Screening crystals of space group P4mm for a target formation energy

Among 17 crystals of space group P4mm, the aim is a formation energy of -0.7763 eV/atom within 0.1000 eV/atom. Candidates are calculated one after another with PBEsol in VASP. For each candidate, earlier calculations provide the mean nearest-neighbour distance:

```
candidate      mean nearest-neighbour distance (Å)
HfWMo2N2                                      2.16
Nb3Mo3CN5                                     2.15
Al2CuRu                                       2.55
Co8Sb3As                                      2.45
TaNbW2                                        2.76
KLaTiRuO6                                     2.07
Li2PbBiN                                      2.34
W3MoO12                                       1.83
Cu4AsP                                        2.36
AlCoCuRu                                      2.48
AlGaCo2Cu2Ru2                                 2.48
Sr2ZrTiO6                                     2.08
SrTi2SnO6                                     2.01
Ti2CuPt                                       2.61
CaIn2Si2                                      2.78
CoNi2RuSi8                                    2.32
Al3CoNiCu                                     2.47
```

Earlier results for crystals of space group P4mm show that those with a larger mean nearest-neighbour distance mostly also have a higher formation energy. This guides the choice of candidates. First comes SrTi2SnO6, whose formation energy comes out as -2.8063 eV/atom. Too low. Moving to a larger mean nearest-neighbour distance, the next choice is AlCoCuRu (2.48 Å), which yields -0.0756 eV/atom. Next is Cu4AsP, with a mean nearest-neighbour distance of 2.36 Å, closest among the remaining candidates to the estimate of 2.36 Å from a straight line through the last two results. It gives -0.0182 eV/atom. The result for Cu4AsP moved away from the target, against the rule of thumb, so the mean nearest-neighbour distance is not all that counts. The search continues. For Nb3Mo3CN5, chosen for its smaller mean nearest-neighbour distance of 2.15 Å after a result that was too high, the calculation gives -0.7547 eV/atom. This is the crystal that was looked for, and the search ends here.